### Identification of a crystal with a given volume per atom among crystals of space group R-3

This section searches 15 crystals of space group R-3 for a volume per atom of 10.47 Å³ within 0.20 Å³, calculating one candidate at a time with r2SCAN in VASP.

The following table lists the candidates together with the mean atomic mass of each, already known.

```
candidate    mean atomic mass (u)
Sc2AlRuO6                    31.4
LiSbO3                       35.3
RbSn2P3O12                   33.8
Ba2SrTeO6                    58.6
Cu2WSnO6                     52.6
YScO3                        36.4
WSeO6                        44.9
CoSnO3                       45.1
NaTaO3                       50.4
CsBiF6                       57.0
ZnCdC2O6                     29.8
NbAl10Mo                     38.2
La4ZrSi2O12                  47.1
TiCoO3                       31.0
LaScB2O6                     30.1
```

Among crystals of space group R-3, a higher mean atomic mass has mostly gone with a larger volume per atom in earlier results, and the choice is made accordingly.

Ba2SrTeO6 is calculated first and gives 15.91 Å³. Since the value is too high, the search moves to a lower mean atomic mass and takes LiSbO3 (35.3 u), which yields 11.25 Å³. A linear estimate from the last two results puts the target near a mean atomic mass of 31.4 u. The closest remaining candidate is Sc2AlRuO6, with 31.4 u, which yields 10.62 Å³. This crystal is therefore the one sought, and the search ends.